### Which of the crystals that contain chlorine has the wanted band gap

We look for a band gap of 0.8 eV, within 0.1 eV, among 10 crystals that contain chlorine. The candidates are calculated one after the other with PBE+D3(BJ), run in VASP. The formation energy of each candidate has been calculated before. These results are collected below.

```
candidate   structure  formation energy (eV/atom)
VSbAs2Cl2       P-6m2                     -0.2391
TiBrCl3            P1                     -1.5873
ZrHf3N4Cl4         Cm                     -1.9810
ZrCl2             R3m                     -1.8094
Ru2BrCl5         Amm2                     -0.6154
ZrHfI4Cl4          P2                     -1.5806
AgSbCl4           P-1                     -0.5885
Se3Cl2         P2_1/c                     -0.2324
TiCl4            P2/c                     -1.6544
Nb2Br7Cl           Cm                     -1.1556
```

We can make use of earlier results for crystals that contain chlorine. In those, the formation energy and the band gap mostly move in opposite directions, so a higher formation energy points to a smaller band gap.

The search opens with ZrHfI4Cl4, whose band gap turns out to be 1.9 eV.

We are above the target, so the next crystal should have a higher formation energy. AgSbCl4 fits, with -0.5885 eV/atom, and gives 0.0 eV.

A straight line through the last two results puts the target at a formation energy of about -1.0062 eV/atom. Of the crystals left, Nb2Br7Cl comes nearest, with -1.1556 eV/atom. It gives 0.8 eV.

That is close enough to 0.8 eV, and the search ends with this crystal.